For 10 crystals of space group Cmcm that contain oxygen, PBEsol calculations in VASP determine the Young's modulus one crystal at a time until one matches 125.4 GPa within 5.0 GPa. From earlier calculations, the formation energy of every candidate is known:

| candidate | formation energy (eV/atom) |
|---|---|
| CsLiO | −1.370 |
| VGaO4 | −2.203 |
| Na2SnO3 | −1.659 |
| ScVO4 | −2.958 |
| MgSO4 | −2.080 |
| Li4SnO4 | −1.928 |
| SnSbClO2 | −1.333 |
| VInO4 | −2.121 |
| CsAgO | −0.789 |
| VAlO4 | −2.693 |

In earlier results, crystals of space group Cmcm that contain oxygen whose formation energy is higher mostly show a Young's modulus that is lower. The choice of candidates relies on this.

The search begins with CsLiO, which gives 13.1 GPa. Too low, so we choose VAlO4, whose formation energy is lower at −2.693 eV/atom. Its result is 174.6 GPa. A straight line through the last two results puts the target at a formation energy of about −2.290 eV/atom. Among the remaining candidates, VGaO4 comes nearest (−2.203 eV/atom), and it gives 146.2 GPa. A linear estimate through the last two results gives a formation energy of about −1.844 eV/atom for the target. Li4SnO4, at −1.928 eV/atom, comes closest among those left and yields 107.0 GPa. The last two results, joined by a straight line, point to a formation energy of about −2.057 eV/atom. Of the candidates left, MgSO4 lies closest with −2.080 eV/atom. It gives 126.3 GPa. This crystal reaches the target of 125.4 GPa within the tolerance, and the search stops.